One candidate at a time, the ionisation energy of 9 films with (11-20) faces is calculated with PBEsol in the unnamed plane-wave code until one comes to 5.4 eV, within 0.1 eV. The table lists the band gap of every candidate, taken from earlier calculations.

| candidate | crystal structure | film | band gap (eV) |
|---|---|---|---|
| Sc3InN4(11-20) | R-3m | 8.0 Å | 0.48 |
| RbSrCO3F(11-20) | – | 8 Å, O at the surface | 3.62 |
| AlGaPN(11-20) | R3m | 8.6 Å | 0.26 |
| ZnSiO3(11-20) | R-3 | 4.8 Å | 2.82 |
| MgGeN2(11-20) | P3m1 | 16.0 Å | 0.59 |
| SiGe2Pb(11-20) | P3m1 | 8.3 Å | 0.22 |
| ScGaCu2O4(11-20) | P-3m1 | 4.6 Å | 0.80 |
| CuAgI2(11-20) | P3m1 | 6.5 Å | 1.93 |
| NaAlO2(11-20) | R-3m | 8.6 Å | 3.07 |

Earlier results for films with (11-20) faces show that those with a larger band gap mostly have a higher ionisation energy. This guides the choice.

1. First calculated: NaAlO2(11-20), at 5.0 eV.
2. Since the value is below the target, a candidate with a larger band gap follows: RbSrCO3F(11-20), at 3.62 eV. Result: 5.3 eV.

The target value 5.4 eV is met by this crystal, and the search stops.